# A maximum zone-centre phonon frequency without LO shift to order: picking from crystals that contain bismuth

The search covers 10 crystals that contain bismuth, looking for one with a maximum zone-centre phonon frequency without LO shift of 261 cm⁻¹, within 10 cm⁻¹. Each candidate is calculated separately with PBE+D3 in CP2K.

The following table lists the known mean atomic mass of each candidate.

\begin{tabular}{lrr}
\hline
candidate & structure & mean atomic mass (u) \\
\hline
BiSbTe3 & R3m & 143 \\
Ba2Ag2BiP & P-6m2 & 122 \\
Bi2S3 & R-3m & 103 \\
Bi4Sb & I4/mmm & 192 \\
Bi2Te3 & R-3m & 160 \\
Ga2BiN3 & Imm2 & 65 \\
AlInBiAs & Pmm2 & 106 \\
SnBi4 & I4/mmm & 191 \\
Zn3Bi2S2Cl8 & C2/m & 64 \\
Li3Bi & Fm-3m & 57 \\
\hline
\end{tabular}

The search is guided by earlier results for crystals that contain bismuth, in which a higher mean atomic mass usually came with a lower maximum zone-centre phonon frequency without LO shift.

Calculated first, Bi4Sb yields a maximum zone-centre phonon frequency without LO shift of 76 cm⁻¹.

The result is too low. Aiming higher, we pick a candidate with a lower mean atomic mass, namely Ba2Ag2BiP with 122 u, and obtain 159 cm⁻¹.

That is too low, so the next candidate should have a lower mean atomic mass: Bi2S3, at 103 u. It gives 263 cm⁻¹.

The value lies within the tolerance, which makes this crystal the answer to the search.